This experiment searches 11 crystals of space group P4/mmm for a density of states near the Fermi level of 0.49 states/eV per atom, with a tolerance of 0.03 states/eV per atom. The density of states near the Fermi level of each candidate is obtained separately with LDA in Quantum ESPRESSO. Before these calculations, all structures were relaxed with PBEsol.

Known mean atomic mass of the candidates:

| candidate | mean atomic mass (u) |
|---|---|
| Ba2TaOsO6 | 74.18 |
| Sr2TiNbO6 | 41.20 |
| Mn2NiPt | 90.91 |
| TiAl5WMo | 57.82 |
| NbCo2Ru | 77.96 |
| SrTi2PbS6 | 58.29 |
| FeCoPt2 | 126.23 |
| Co3Ir | 92.25 |
| Pd2SiGe | 78.39 |
| TaFePb2O6 | 74.72 |
| Ba2NbPbO6 | 67.08 |

Earlier results for crystals of space group P4/mmm show that those with a higher mean atomic mass mostly have a higher density of states near the Fermi level. This guides the choice of candidates.

First to be calculated is Mn2NiPt, with 0.94 states/eV per atom. Above target. Next: Ba2NbPbO6, lower mean atomic mass (67.08 u). Result: 0.08 states/eV per atom. On a linear estimate the target corresponds to a mean atomic mass of about 78.44 u. Among those left, Pd2SiGe lies closest with 78.39 u. Its result is 0.48 states/eV per atom. The result matches the target of 0.49 states/eV per atom, so this crystal is the one looked for, found after three runs.